So for ZnO (zinc blende), we're looking for the thickness of a film with (110) faces where the minimum direct gap comes out at 3.91 eV, within 0.02 eV. The runs are PBE0@PBE, done in GPAW. Structures first, then these numbers. The structures were relaxed with PBE. We can't pick any setting we like. We can run at 4.9, 6.5, 8.2 and 9.8 Å, and only there.

Let's begin at 8.2 Å. We get 3.56 eV.

The value is too low. To see which way it moves, we need a second run. At 4.9 Å it's 3.90 eV. That is close enough to 3.91 eV. The search is done after two runs.